InSe (R3m): solving for the share of In replaced by Ga at a wanted volume per atom

Question: at what share of In replaced by Ga does the volume per atom of InSe (R3m) reach 28.551 Å³, within 0.300 Å³? I answered this with PBE+D3(BJ) calculations in VASP 6.6.1. There are no runs outside 0, 25, 50, 75 and 100 %, so intermediate settings cannot be checked.

The initial calculation at 75 % gives 25.563 Å³. Below the target, and one run cannot tell which way to move. At 50 %: 26.745 Å³. That step went the right way but not far enough, so next is 0 %: 29.322 Å³. A straight-line estimate through the last two runs gives about 15 %. Running the nearest setting, 25 %, yields 27.999 Å³. Neither 0 % nor 25 % gets within the tolerance, although the two are neighbours and their results enclose 28.551 Å³. Closest: 25 % (27.999 Å³). If the value varied linearly between them, the target would be reached at about 15 %.